## Screening films that contain selenium for ionisation energy

Which of 11 films that contain selenium has an ionisation energy of 5.41 eV, within 0.04 eV? Candidates are calculated one after another with r2SCAN+D3(BJ) in VASP 6.6.1. The crystal structures had been relaxed with PBE before these calculations.

Below, the band gap of each candidate is given as found in earlier calculations.

\begin{tabular}{lrrr}
\hline
candidate & crystal structure & film & band gap (eV) \\
\hline
BiSb3Te5Se(010) & Cm & 8.5 Å & 1.034 \\
HgCdSe2(11-20) & – & 9 Å, Se at the surface & 1.349 \\
Mg2SeS(11-20) & P3m1 & 10.4 Å & 3.645 \\
CdHgSeS(11-20) & – & 9 Å, S at the surface & 1.420 \\
Ge5Se4O6(0001) & – & 10 Å, Se at the surface & 0.172 \\
CdHgTeSe(11-20) & – & 9 Å, Te at the surface & 1.464 \\
CdHg4Se5(100) & I-4m2 & 8.9 Å & 0.889 \\
GeSe2(110) & I-42d & 12.9 Å & 1.706 \\
Bi2Sb2Te3Se3(010) & Cm & 8.4 Å & 1.323 \\
In2SeS2(100) & C2 & 4.9 Å & 1.084 \\
MgCd4Se5(11-20) & R3m & 6.5 Å & 2.035 \\
\hline
\end{tabular}

Earlier results for films that contain selenium show that those with a larger band gap mostly have a higher ionisation energy. This guides the choice among the candidates. A first calculation, for CdHgTeSe(11-20), yields 5.63 eV. With the result too high, BiSb3Te5Se(010) is chosen for its smaller band gap of 1.034 eV. It returns 5.14 eV. On a straight line through the previous two results, the target falls at a band gap of about 1.271 eV. Next is Bi2Sb2Te3Se3(010) (1.323 eV), giving 5.41 eV. With this result, the crystal sought has been found, and the search stops after three runs.